Of 13 crystals that contain mercury, the one whose band gap equals 3.19 eV to within 0.08 eV is to be identified. Calculations are done singly, with HSE06@PBE using GPAW. The structures used here are those obtained from a relaxation with PBE+D3(BJ).

The mean atomic mass is already known for every candidate and is listed below.

| candidate | mean atomic mass (u) |
|---|---|
| HgPbTe2 (R3m) | 166 |
| HgO (P3_121) | 108 |
| Cd2Hg2I5Cl3 (Pmm2) | 114 |
| HgO (P3_221) | 108 |
| MgHgI4 (P-4m2) | 122 |
| CdHgBr2Cl2 (P2_1/m) | 91 |
| HgPbTeSe (R3m) | 154 |
| HgIF (P-4m2) | 115 |
| Zr2CdHgP3Cl3 (Cm) | 69 |
| HgPb2I6 (P3m1) | 153 |
| Hg3SeS2 (C2) | 124 |
| CdHg3Br8 (Pmm2) | 113 |
| HgSO4 (Pmn2_1) | 49 |

Previous results for crystals that contain mercury point to an opposing tendency, namely that a higher mean atomic mass mostly accompanies a smaller band gap. This informs the choice.

The search began with Hg3SeS2. Its band gap came out as 1.58 eV.

The value lies below the target. The next calculation was for Zr2CdHgP3Cl3, which has a lower mean atomic mass (69 u), and the result was 1.11 eV.

The result for Zr2CdHgP3Cl3 moved away from the target, contrary to the rule of thumb. The mean atomic mass is evidently not the sole factor. The search continues. As the value is too low, the search moved to a lower mean atomic mass, choosing HgSO4 (49 u). The calculation gave 3.18 eV.

The result matches the target of 3.19 eV, so this is the crystal that was looked for. The search took three runs.